# Searching crystals that contain tungsten for a target formation energy

We look for a crystal with a formation energy of -1.0058 eV/atom, allowing 0.0400 eV/atom, among 12 crystals that contain tungsten. One candidate at a time is calculated with rev-vdW-DF2 in Quantum ESPRESSO. Before the search begins, the mean atomic mass is already available for every candidate, as shown below.

```
candidate   structure  mean atomic mass (u)
ReWTe4         P2_1/m                   147
ZrWTeSe3        P-3m1                   107
TaWMo2Se8       P-6m2                    99
WMo3Te6Se2      P-6m2                   116
WBiI            P-6m2                   173
WMoTe3Se         Pmm2                   124
WSe2         P6_3/mmc                   114
WMoTe3S            Pm                   116
HfWTeS3          P3m1                    98
ReW2MoTe8        Pmm2                   139
VW2MoS8          Imm2                    64
W2Sn3Se5S5       P3m1                    85
```

To choose among the candidates, we use what earlier results for crystals that contain tungsten show: a higher mean atomic mass mostly comes with a higher formation energy. The first calculation, for TaWMo2Se8, gives a formation energy of -0.6987 eV/atom. The value is too high. A lower mean atomic mass should help, so W2Sn3Se5S5 (85 u) is next. Its result is -0.3576 eV/atom. The rule of thumb fails for W2Sn3Se5S5, whose result lies further from the target. Something besides the mean atomic mass plays a part, and the search continues. Since the result lies above the target, we turn to a crystal with a lower mean atomic mass. This is VW2MoS8, at 64 u, and it gives -0.9980 eV/atom. VW2MoS8 meets the target with -0.9980 eV/atom, after three runs.